Sequential r2SCAN calculations in Quantum ESPRESSO are used to identify, among 14 crystals that contain nitrogen, a crystal with a minimum direct gap of 3.4 eV within 0.2 eV. All structures had been relaxed with rev-vdW-DF2 prior to these calculations. Known values of mean atomic mass for all candidates are as follows.

| candidate | structure | mean atomic mass (u) |
|---|---|---|
| ScBN2 | P3m1 | 20.9 |
| BN | P-6m2 | 12.4 |
| BN | wurtzite | 12.4 |
| AlN | P-6m2 | 20.5 |
| AlBN2 | P3m1 | 16.5 |
| BN | NiAs type | 12.4 |
| AlBN2 | Pmmn | 16.5 |
| ScB2N3 | Fmm2 | 18.1 |
| BN | R3m | 12.4 |
| BN | Fmm2 | 12.4 |
| BN | P6_3/mmc | 12.4 |
| BN | rock salt | 12.4 |
| Al2PN | P-6m2 | 24.7 |
| AlBN2 | Pmma | 16.5 |

Earlier results for crystals that contain nitrogen show that a higher mean atomic mass mostly accompanies a smaller minimum direct gap. This trend guides the choice of candidates. The first calculation, for BN (Fmm2), yields 5.2 eV. This is above the target, so the next candidate has a higher mean atomic mass: AlBN2 (P3m1), with a mean atomic mass of 16.5 u. It gives 3.4 eV. With this result, the crystal matching the target of 3.4 eV is found.